Finding the biaxial strain in the (001) plane that gives GaAs (zinc blende) a chosen density

What biaxial strain in the (001) plane brings the density of GaAs (zinc blende) to 5.23 g/cm³? We accept anything within 0.01 g/cm³ and find it with PBEsol calculations in Quantum ESPRESSO. The settings we can run are -1.2, 0, +1.2 and +2.4 %, and those are the only ones available to us.

At 0 %, our first calculation comes out at 5.30 g/cm³.

The value so far is too high. We know that stretching a crystal usually lowers its density, so the next setting should be on the side this points to. That is +2.4 %, and it gives 5.16 g/cm³.

Putting a straight line through the last two results puts the target at roughly +1.2 %. The closest setting is +1.2 %, and there we get 5.23 g/cm³.

That falls within the tolerance, so we are done.

For reference, the table collects all of those runs in sequence.

```
strain (%)  density (g/cm³)
0                      5.30
2.4                    5.16
1.2                    5.23
```